The question here is which biaxial strain in the (0001) plane sets the volume per atom of SiGe3O8 (R-3) to 8.941 Å³, within 0.020 Å³, and we answer it with rigid-ion Morse calculations in LAMMPS. Calculations are possible at -1.2, 0, +1.2 and +2.4 % and at no intermediate or further settings.

The search begins at 0 %, where the result is 8.698 Å³.

The current result is too low. It is known that stretching a crystal usually gives it more volume. The search accordingly steps to +2.4 %, where the value becomes 8.941 Å³.

This lies within the tolerance of the target, so the search ends.